Crystals of space group P2_1: locating a crystal with a prescribed maximum zone-centre phonon frequency without LO shift

We searched 12 crystals of space group P2_1 for a crystal whose maximum zone-centre phonon frequency without LO shift equals 326 cm⁻¹ to within 7 cm⁻¹, calculating one candidate at a time with PET-OMat-S in UPET.

The search was guided by the known mean atomic mass of each candidate, given in the table below.

```
candidate   mean atomic mass (u)
WTeO6                      50.93
NiPdSi2                    55.32
Al2CoRu                    53.49
VMnSi2                     40.51
FePtGe2                    99.05
Ni2Sb2PCl                  71.22
CoIrGe2                    99.10
Pd2Sb2PCl                  87.13
Pt2Sb2PCl                 116.68
FeMoSi2                    51.99
FePtSiGe                   87.91
Co2SbAsSe2                 78.75
```

Among crystals of space group P2_1, earlier results showed that the maximum zone-centre phonon frequency without LO shift was mostly lower where the mean atomic mass was higher, and candidates were chosen accordingly.

For FePtGe2, the first crystal calculated, the result was 276 cm⁻¹. The next candidate, Pd2Sb2PCl, was chosen for its lower mean atomic mass of 87.13 u, because the previous value was too low. It gave 295 cm⁻¹. Fitting a straight line to the last two points gave a mean atomic mass of roughly 67.68 u for the target. The candidate nearest to this, Ni2Sb2PCl (71.22 u), gave 318 cm⁻¹. Since the value fell short of the target, the next candidate had a lower mean atomic mass. This was NiPdSi2 (55.32 u), which gave 328 cm⁻¹. The crystal NiPdSi2 met the target with 328 cm⁻¹, after four runs.